The search looks among 10 crystals of space group P3m1 that contain carbon for one with a Young's modulus of 200.27 GPa, within 2.00 GPa. Each candidate is calculated in turn with SevenNet-l3i5 in SevenNet 0.13.0. Earlier calculations give the formation energy of each candidate. The table below lists them.

```
candidate    formation energy (eV/atom)
Ti3Nb3Al2C4                      -0.721
Ti3V3Al2C4                       -0.690
NbVSi3C5                         -0.046
PtSi5SnC5                         0.009
Hf3W3Si2C4                       -0.393
TiWC                             -0.500
Ti3Ta3Al2C4                      -0.750
TaNbSi3C5                        -0.078
Ta2GeC                            0.037
TaV2MoCN3                        -0.659
```

The search was guided by earlier results for crystals of space group P3m1 that contain carbon. In these, the Young's modulus is mostly lower where the formation energy is higher. PtSi5SnC5 is calculated first. Its Young's modulus comes out as 195.26 GPa. This lies below the target. A lower formation energy is needed. NbVSi3C5 has -0.046 eV/atom and gives 179.76 GPa. Contrary to the rule of thumb, NbVSi3C5 gives a result further from the target. The formation energy does not account for everything. The search continues. As the result falls short of the target, the next candidate has a lower formation energy. TaNbSi3C5 (-0.078 eV/atom) yields 189.69 GPa. The result is below the target. So the next candidate has a lower formation energy: Hf3W3Si2C4, at -0.393 eV/atom. It gives 200.08 GPa. The crystal meets the condition. The search took four runs.